Question: at which biaxial strain in the (001) plane does the mean nearest-neighbour distance of NaInO (P4/mmm) reach 2.2732 Å, within 0.0009 Å? Answered with PET-OMAD-S calculations in UPET. Only the settings -1, 0, +1 and +2 % are open for runs.

Run 1 at 0 % yields 2.2712 Å.
The last result is too low, and stretching a crystal usually moves its atoms apart. The next run therefore uses +1 % and gives 2.2756 Å.
Neither 0 % nor +1 % gives a result within the tolerance, although the target of 2.2732 Å lies between them and no setting lies between the two. The nearer result comes from 0 %: 2.2712 Å. Interpolating linearly gives roughly +0.5 % for the setting that would hit the target.